Target for this search: a transverse strain of 0.8 % for Mg4Zn3O7 (Cm), within 0.1 %, set by choosing the strain along [001] under uniaxial stress. The runs are done with SevenNet-l3i5 in SevenNet. We can run the calculations at -3, -1.5, +1.5 and +3 %, and at no other settings.

The first run, at +1.5 %, gives -0.4 %. So far the result is too low. It is known that a crystal that is stretched in one direction usually shrinks across it. Following this, the search moves to -1.5 % and obtains 0.4 %.

Following a linear estimate from the last two results, the target lies near -3.0 %, so the next run is at -3 %. It gives 0.8 %. The search is complete after three runs, since the value meets the tolerance.

All of the runs mentioned above appear in the following table, in the order they were carried out.

```
strain (%)  transverse strain (%)
1.5                          -0.4
-1.5                          0.4
-3                            0.8
```